Suppose we need a maximum atomic spin moment of 0.54 μB, within 0.10 μB, and have 9 crystals of four elements to choose from. Using PBE in FLEUR, we calculate the maximum atomic spin moment of one candidate after another. Each candidate's density of states near the Fermi level is known from earlier calculations and is shown below.

```
candidate	structure	DOS within 0.2 eV of the Fermi level (states/eV per atom)
MnFe4Ni3Pt2	Pm	0.70
Al3CoPtRu	P4mm	0.32
La2NiSiO6	P4/mmm	0.19
La2CrFeO6	R-3	0.52
ScTaFe3Pt3	P-4m2	0.60
LaTiTeO2	P4/mmm	0.45
MnFePdPt	P4mm	1.13
AlCdCoRu	P4mm	1.00
Sr2MgReO6	Fm-3m	0.38
```

For crystals of four elements, earlier results suggest that the maximum atomic spin moment is mostly larger when the density of states near the Fermi level is higher. We let this guide the search. Candidate one is ScTaFe3Pt3, and its maximum atomic spin moment is 2.27 μB. This lies above the target. A crystal with a lower density of states near the Fermi level comes next, namely Al3CoPtRu (0.32 states/eV per atom), and the result is 0.41 μB. From the last two results, a linear estimate gives a density of states near the Fermi level of about 0.34 states/eV per atom. We take Sr2MgReO6, the nearest remaining crystal at 0.38 states/eV per atom, and get 0.53 μB. This crystal meets the target within the tolerance, and the search ends after three runs.